Using the unnamed code with PBE, we calculate the ionisation energy of 10 films that contain silicon one at a time until one comes within 0.100 eV of 7.149 eV. For reference, the following table lists the band gap of each candidate, taken from earlier calculations.

```json
[
  {"candidate": "SiGe2Pb(100)", "crystal structure": "Pmn2_1", "film": "8.4 Å", "band gap (eV)": 0.2},
  {"candidate": "SnSiO4(010)", "crystal structure": "Cmmm", "film": "16.3 Å", "band gap (eV)": 1.4},
  {"candidate": "Mg2ZnSi3N6(010)", "crystal structure": "Cm", "film": "4.6 Å", "band gap (eV)": 1.1},
  {"candidate": "Si3Sn(11-20)", "crystal structure": "R3m", "film": "8.1 Å, H-capped", "band gap (eV)": 1.2},
  {"candidate": "Ga2SiGeO7(010)", "crystal structure": "Cm", "film": "12.2 Å", "band gap (eV)": 1.9},
  {"candidate": "Cd2SiO4(010)", "crystal structure": "Pbam", "film": "9.7 Å", "band gap (eV)": 0.6},
  {"candidate": "Lu2Si3N4O3(100)", "crystal structure": "P-42_1m", "film": "3.8 Å", "band gap (eV)": 2.4},
  {"candidate": "TiSiC2(11-20)", "crystal structure": "P3m1", "film": "6.4 Å", "band gap (eV)": 0.8},
  {"candidate": "Mg4SiGe(101)", "crystal structure": "P4/mmm", "film": "3.6 Å", "band gap (eV)": 0.6},
  {"candidate": "SiSn(010)", "crystal structure": "Amm2", "film": "10.7 Å, H-capped", "band gap (eV)": 0.1}
]
```

The choice is guided by earlier results for films that contain silicon: those whose band gap is larger mostly have an ionisation energy that is higher. The search opens with SiSn(010), and its ionisation energy is 4.146 eV. Since the result is below the target, the next candidate should have a larger band gap. We pick Ga2SiGeO7(010) (1.9 eV), which gives 7.210 eV. So this crystal is the one sought, found in two runs.